Finding a crystal with a chosen density of states near the Fermi level among crystals of space group Fmmm

There are 12 crystals of space group Fmmm to choose from. The target is a density of states near the Fermi level of 0.18 states/eV per atom, with a tolerance of 0.03 states/eV per atom. The candidates are calculated one after another with PBE in GPAW 26.7.0. We begin with known values. The following table gives the mean nearest-neighbour distance of each candidate from earlier calculations.

```
candidate,mean nearest-neighbour distance (Å)
VW2Si6,2.596
MnCoB,2.136
MnFe3Co2Ni2,2.480
CoRuB,2.229
GeSn,2.725
Hg2TeSe,2.869
NbW2Si6,2.640
CaCo2CO,2.005
W2MoSi6,2.610
AlCuSn,2.716
FeNiB,2.138
InTlAsBr,2.902
```

We use a trend to guide the search. For crystals of space group Fmmm, earlier results link a larger mean nearest-neighbour distance to a lower density of states near the Fermi level in most cases. For the first run, I chose CoRuB. Its calculated density of states near the Fermi level is 0.94 states/eV per atom. Since the value is too high, the search moves to a larger mean nearest-neighbour distance. The next candidate is InTlAsBr, with 2.902 Å. It gives 0.17 states/eV per atom. This crystal meets the target. No further candidates need to be checked.